### Mean nearest-neighbour distance of WO3 (P4/nmm) versus biaxial strain in the (001) plane: search for a target value

For WO3 (P4/nmm), the biaxial strain in the (001) plane giving a mean nearest-neighbour distance of 1.868 Å (within 0.002 Å) is determined by SevenNet-0 calculations in SevenNet. Only the settings -3, -2, -1 and 0 % are accessible to the calculations.

The run at 0 % comes first and gives 1.887 Å. The current value is too high, and stretching a crystal usually moves its atoms apart. The search therefore moves to -2 %, which yields 1.854 Å. A straight line through the two latest results meets the target near -1.2 %, so -1 % is run next. It gives 1.869 Å. This lies within the tolerance, and the search is complete.

The table lists every run above in the order carried out.

| strain (%) | mean nearest-neighbour distance (Å) |
|---|---|
| 0 | 1.887 |
| -2 | 1.854 |
| -1 | 1.869 |